A crystal with the wanted Debye temperature among crystals that contain chlorine

Here is how I searched 10 crystals that contain chlorine for a Debye temperature of 247.83 K, within 6.00 K. The runs used PBEsol in VASP 6.6.1, one candidate at a time. For guidance I used the mean atomic mass, which is known for all of them:

```
candidate    structure  mean atomic mass (u)
Li2CdCl4        spinel                 38.30
K4BrCl3          Pm-3m                 42.83
SrCaAsCl          Pmmm                 59.52
K2InAgCl6        Fm-3m                 51.36
LaCl3           P6_3/m                 61.31
K2PdCl4         P4/mmm                 46.63
Cs2YAgCl6       P4/mmm                 67.53
Li2BrCl         P4/mmm                 32.31
Cs3BrCl2          Immm                 91.59
NaLi5Br2Cl4       C2/m                 29.94
```

I chose by mean atomic mass. In earlier results for crystals that contain chlorine, crystals with a higher mean atomic mass mostly have a lower Debye temperature. First up was Li2BrCl. The result was 334.77 K. Too high. Next was SrCaAsCl, with a higher mean atomic mass of 59.52 u. The result was 299.64 K. The result was above the target. So I went to a higher mean atomic mass and chose Cs2YAgCl6 (67.53 u). That gave 179.88 K. A linear estimate from the last two results points to a mean atomic mass near 62.99 u. The closest remaining candidate is LaCl3 (61.31 u). The result was 246.09 K. This one fits, so I stopped here.